For Tb2BiO2 (I4/mmm), the mean nearest-neighbour distance is to be brought to 2.488 Å, within 0.002 Å, by choice of biaxial strain in the (100) plane. Each run is a calculation with PBE in VASP. Runs can be carried out at -3, -1.5, 0, +1.5 and +3 % and at no other setting.

The first run, at +1.5 %, gives 2.528 Å. The value so far is too high. Since stretching a crystal usually moves its atoms apart, the next run uses 0 %. It gives 2.526 Å. Right direction, too short a step. The next run, at −1.5 %, gives 2.506 Å. From the last two runs, a straight line puts the target near −2.8 %. Taking the closest setting, −3 %, gives 2.487 Å. The tolerance is met, so no further run is needed.